### Memo: which of the crystals of space group Pmmm that contain oxygen meets the wanted volume per atom

Goal: among 12 crystals of space group Pmmm that contain oxygen, find one with a volume per atom of 12.51 Å³ within 0.20 Å³. The volume per atom is computed with MACE-MPA-0 in MACE for one candidate after another. I start from the mean atomic mass, which is available for all candidates:

| candidate | mean atomic mass (u) |
|---|---|
| BaZrSnPbO6 | 65.05 |
| ZrHfGeSnO8 | 49.09 |
| HfTi2VO8 | 37.76 |
| HfNb3O8 | 48.77 |
| TiNb2VO8 | 34.38 |
| Ti3GeO8 | 28.69 |
| MgZn3Cd2O6 | 45.10 |
| BaSrCeSnO6 | 57.98 |
| SrSiGePbO6 | 49.15 |
| BaCaZrHfO6 | 54.31 |
| TiSi2SnO8 | 29.23 |
| SrCaHfSnO6 | 52.09 |

Among crystals of space group Pmmm that contain oxygen, a higher mean atomic mass has mostly gone with a larger volume per atom in earlier results, so I chose the next candidate on that basis. For TiSi2SnO8, the first candidate, I get 9.87 Å³. The value lies below the target, which points to a higher mean atomic mass. The next candidate is MgZn3Cd2O6, with 45.10 u, and it yields 11.37 Å³. A linear estimate from the last two results points to a mean atomic mass near 57.16 u. The closest remaining crystal is BaSrCeSnO6, at 57.98 u, which gives 15.92 Å³. A straight line through the last two results puts the target at a mean atomic mass of about 48.33 u. Of the remaining candidates, HfNb3O8 comes nearest (48.77 u), and it gives 12.43 Å³. The result meets the target value 12.51 Å³, so this is the crystal I was looking for.